# Density search among crystals of space group C2/m

Goal: a density of 5.2 g/cm³, within 0.3 g/cm³, among 12 crystals of space group C2/m. Method PET-OMat-S, program UPET 0.3.1, one crystal per run.

Known mean atomic mass for all candidates:

| candidate | mean atomic mass (u) |
|---|---|
| YGaInN3 | 52.58 |
| Au3Pd2 | 160.75 |
| Ta3NbSe8 | 105.63 |
| Sc4CoIr7 | 132.02 |
| MoAs2 | 81.93 |
| LiTl2Bi3Se6 | 126.37 |
| MgZn2O3 | 33.84 |
| Hf3NbN4 | 85.55 |
| Pb7Te2S5 | 133.28 |
| HfTi5N6 | 41.82 |
| Li3InCo2O6 | 29.12 |
| V3CrO8 | 27.73 |

Guide for the search: in earlier results for crystals of space group C2/m, density mostly rises with mean atomic mass, a higher mean atomic mass going with a higher density. First candidate: MgZn2O3. Density: 5.6 g/cm³. Above target, so lower mean atomic mass next: Li3InCo2O6, mean atomic mass 29.12 u, gives 5.2 g/cm³. That meets the target of 5.2 g/cm³, so this crystal is the one looked for. Stopped after two runs.